**Search over share of P replaced by Te for a target lattice parameter a in LiMgP (P-62m)**

This entry tracks a search over share of P replaced by Te for LiMgP (P-62m). The target is a lattice parameter a of 6.4730 Å within 0.0080 Å, and each run uses MACE-MPA-0+D3(BJ) in MACE. We can run at 0, 5.56, 11.11 and 16.67 %, with nothing in between.

Starting point 5.56 % yields 6.4959 Å.

Above target so far. To find out which way to go, the next run is at 16.67 % and gives 6.5782 Å.

A straight line through the last two runs reaches the target near 2.5 %. The nearest available setting is 0 %, which gives 6.4536 Å.

No setting meets the tolerance. 0 % and 5.56 % are neighbours and bracket 6.4730 Å, yet both miss. The nearer one is 0 %, with 6.4536 Å. Linear interpolation puts the target at roughly 2.5 %.